Search over biaxial strain in the (001) plane for a wanted volume per atom of In5As3N2 (C2)

The question was at which biaxial strain in the (001) plane the volume per atom of In5As3N2 (C2) reaches 21.824 Å³, within 0.020 Å³. It was answered by calculations with PBEsol in VASP 6.6.1. The answer has to be looked for among -1.5, -1, -0.5 and 0 %, since runs are possible at these settings only.

The first run, at -0.5 %, gave 22.043 Å³. Because the result so far was too high and stretching a crystal usually gives it more volume, -1 % was chosen next. It gave 21.930 Å³. From a straight line through the last two runs, the target is expected at about -1.47 %. The closest available setting is -1.5 %, and it gave 21.816 Å³. With this result the target of 21.824 Å³ is reached within the tolerance, and the search was ended after three runs.

A complete list of the runs is given below, in chronological order.

| strain (%) | volume per atom (Å³) |
|---|---|
| -0.5 | 22.043 |
| -1 | 21.930 |
| -1.5 | 21.816 |